Here we look for a crystal with a minimum direct gap of 3.27 eV, within 0.10 eV, among 10 crystals of three elements. One candidate at a time is calculated with PBE0@PBE using GPAW 26.7.0. The structures used here were relaxed beforehand with a different method, PBE.

As a starting point, the known mean atomic mass of every candidate is listed in the table below.

| candidate | structure | mean atomic mass (u) |
|---|---|---|
| MgZn5O6 | P3m1 | 37.27 |
| KBiS2 | R-3m | 78.05 |
| SrMoO4 | I4_1/a | 41.26 |
| Si3GeO8 | C2/m | 23.74 |
| CaCO3 | R-3c | 20.02 |
| SrMg2Bi2 | P-3m1 | 110.84 |
| SrZrO3 | cubic perovskite | 45.37 |
| Na2Si2O5 | P4/mmm | 20.24 |
| Rb2GeS3 | C2/m | 56.62 |
| Cs2SnCl6 | Fm-3m | 66.36 |

Among crystals of three elements, those with a higher mean atomic mass have mostly shown a smaller minimum direct gap in earlier results. That rule guides the choice here.

First on the list is CaCO3, which gives a minimum direct gap of 8.14 eV.

That is too high, so next is a crystal with a higher mean atomic mass: SrMg2Bi2, at 110.84 u. It gives 1.62 eV.

Next, we draw a straight line through the last two results. It meets the target near a mean atomic mass of 87.86 u, so we take KBiS2, the closest remaining candidate at 78.05 u, and get 3.08 eV.

Using a straight line through the two latest results, the estimate is a mean atomic mass of about 73.78 u. Of the candidates left, Cs2SnCl6 (66.36 u) is closest, and its result is 4.72 eV.

So far the search has not found a match. From the results and the rule that guided the search, the crystal we want should have a mean atomic mass between 66.36 u and 78.05 u, yet none of the remaining candidates falls in that range. The closest result came from KBiS2, with 3.08 eV.